The question addressed here is which of 11 crystals that contain tantalum reaches a formation energy of 0.221 eV/atom, allowing a deviation of 0.040 eV/atom. Candidates were calculated singly with PBEsol in VASP.

For each candidate, the volume per atom has already been calculated. These values are collected below.

| candidate | structure | volume per atom (Å³) |
|---|---|---|
| HfTaW2N4 | Cm | 10.532 |
| Ti2TaRu3 | P4/mmm | 14.558 |
| TaWC2 | R-3m | 10.603 |
| TaW6 | C2/m | 15.947 |
| K2TaAsO6 | Fm-3m | 11.434 |
| Ta3NbWC5 | Imm2 | 10.823 |
| TaW2MoSi6Ge2 | I4mm | 13.980 |
| TaSi5Ge4C2 | Pm | 16.031 |
| ZrTaV2Si4 | Pmmm | 14.633 |
| TaAlC2 | P3m1 | 11.869 |
| TaC | rock salt | 10.967 |

Within crystals that contain tantalum, the volume per atom and the formation energy have mostly risen together in earlier results, those with a larger volume per atom having a higher formation energy. The next candidate is chosen accordingly.

A first calculation on TaAlC2 yields 0.046 eV/atom. The next candidate is TaW2MoSi6Ge2, selected for its larger volume per atom of 13.980 Å³, since the previous value was too low. Its result is -0.396 eV/atom. Contrary to the rule of thumb, the result for TaW2MoSi6Ge2 moved away from the target, so the volume per atom is evidently not the only factor. The search continues. As the result falls short of the target, the search moves to a larger volume per atom. The next candidate, TaSi5Ge4C2 (16.031 Å³), yields 0.196 eV/atom. This crystal meets the target within the tolerance and is the one sought.